Finding the pressure that gives CO2 (rutile) a chosen minimum direct gap

Suppose we need the minimum direct gap of CO2 (rutile) to be 7.92 eV, within 0.02 eV. We find the pressure that achieves this by calculating with r2SCAN in Quantum ESPRESSO 7.5 at one setting after another. Keep in mind that a different method, r2SCAN+rVV10, was used to relax the crystal structures before these calculations were done. Only a fixed set of settings is available for the runs, namely 0, 1, 2 and 4 GPa.

Our first calculation is at 0 GPa. The result is 7.69 eV. We started at the edge of the range of settings. That result was too low, which left only the settings on one side as candidates. Of these, 1 GPa came next, with a result of 7.82 eV.

The last two runs define a straight line, and it meets the target at about 1.8 GPa. Since 2 GPa is the nearest setting we can use, we run there and find 7.92 eV. This result meets the target within the tolerance, so we stopped the search at this point.

For reference, all of these runs are collected in the following table, in the order they were carried out.

| pressure (GPa) | minimum direct gap (eV) |
|---|---|
| 0 | 7.69 |
| 1 | 7.82 |
| 2 | 7.92 |